Finding the pressure at which ZrGeO4 (I4_1/a) has the desired bulk modulus

For ZrGeO4 (I4_1/a), the pressure is sought at which the bulk modulus equals 261.1 GPa to within 3.0 GPa. The calculations use PET-OMAD-S in UPET. Only the settings 0, 5, 10 and 15 GPa are available for runs.

At 0 GPa, the first calculation yields 217.7 GPa. The first value, obtained at the extreme setting, falls short of the target. Only one side is left open, and the next run, with 10 GPa, gives 261.9 GPa. The target is 261.1 GPa, and this result falls within the tolerance. The search ends after two runs.